Sought: a crystal among 9 crystals that contain boron with a band gap of 2.781 eV, to within 0.100 eV. Calculations use r2SCAN+rVV10 in VASP 6.6.1, one candidate after another. Geometries come from a prior relaxation with rev-vdW-DF2.

Each candidate comes with a known mean atomic mass:

```
candidate,mean atomic mass (u)
AlIn3B2N6 (Amm2),40
NiBN2 (P-6m2),24
GaInBN3 (P6_3/m),40
AlBSbN (P3m1),43
AlB2Sb3 (Cmcm),69
AlGaBN3 (Cmcm),25
AlBN2 (Cmm2),16
AlB5N6 (P-62m),14
AlB5N6 (Pm),14
```

The choice rests on earlier results for crystals that contain boron, in which a higher mean atomic mass mostly comes with a smaller band gap.

1. The first candidate is NiBN2, and its band gap comes out as 0.000 eV.
2. Since the value is too low, AlB5N6 (P-62m) follows, with its lower mean atomic mass of 14 u. The result is 4.392 eV.
3. Linear estimate from the last two results: a mean atomic mass of about 18 u. The closest remaining candidate is AlBN2, at 16 u, giving 2.770 eV.

It is therefore the crystal that was sought, and no further candidates need checking.